The aim here is to find the biaxial strain in the (0001) plane at which BiFeO3 (R3c) has a maximum atomic spin moment of 3.22 μB, within 0.02 μB. The calculations use PBE in Quantum ESPRESSO. Keep in mind that results exist only at -4.5, -3, -1.5 and 0 %.

The search begins at -4.5 %, with a result of 2.75 μB.

At the end of the range, the first run gave a value that is too low. That leaves settings on one side only. Next is -3 %, which gives 2.90 μB.

A straight line through the last two runs reaches the target at about +0.2 %. The nearest available setting is 0 %, which gives 3.22 μB.

That result is within the tolerance, which ends the search.

To keep track, the runs above are listed again in the table, in the same order in which they were made.

| strain (%) | max. spin moment of an atom (μB) |
|---|---|
| -4.5 | 2.75 |
| -3 | 2.90 |
| 0 | 3.22 |